Using VASP 6.6.1 with PBEsol, we looked for the pressure at which Zn3Al2Ge3N8 (Cmm2) attains a lattice parameter c of 8.781 Å, accepting results within 0.009 Å. Runs are available at 0, 2.5, 5 and 7.5 GPa and at no other settings.

Beginning at 0 GPa, we find 8.905 Å.

The value so far is too high. Since pressure usually shortens the lattice parameters, the next run moved to 5 GPa, which gave 8.783 Å. This is close enough to 8.781 Å to satisfy the tolerance, and the search stops at this point.